## Search among point defects in crystals that contain antimony for a crystal with a prescribed change in volume per atom

The aim was to identify, among 9 point defects in crystals that contain antimony, a crystal whose change in volume per atom is -2.344 % to within 0.100 %, with each candidate calculated in turn by r2SCAN in the unnamed code. From earlier calculations, the distance to the site's neighbours is available for all candidates. These values are listed below.

| candidate | crystal structure | defect | mean distance to neighbours (Å) |
|---|---|---|---|
| GaInSb2 | R3m | Cd-doped, cell of 32 atoms | 2.7643 |
| InSb | zinc blende | Co-doped, cell of 32 atoms | 2.5792 |
| AlSb | zinc blende | Ni-doped, cell of 54 atoms | 2.5211 |
| Ga6Sb3As2P | Cm | Sn-doped, cell of 24 atoms | 2.5974 |
| Na2BiSbO4 | C2 | Cl-doped, cell of 32 atoms | 2.7033 |
| CdSbO3 | R3 | Al-doped, cell of 40 atoms | 2.0405 |
| EuZn2Sb2 | P-3m1 | In-doped, −2% biaxial strain in the (0001) plane, cell of 30 atoms | 2.8206 |
| AlGaInSb3 | Cm | Si-doped, cell of 36 atoms | 2.5152 |
| ZnSnSb2 | I-42d | Ge-doped, cell of 40 atoms | 2.6830 |

The choice among the candidates is guided by earlier results for point defects in crystals that contain antimony, in which a larger distance to the site's neighbours mostly came with a larger change in volume per atom. The first candidate is Cl-doped Na2BiSbO4, with a calculated change in volume per atom of 5.738 %. With the result above the target, we turned to Al-doped CdSbO3, whose distance to the site's neighbours of 2.0405 Å is smaller, and found -2.284 %. The search therefore ends with this crystal, which is the one that was sought.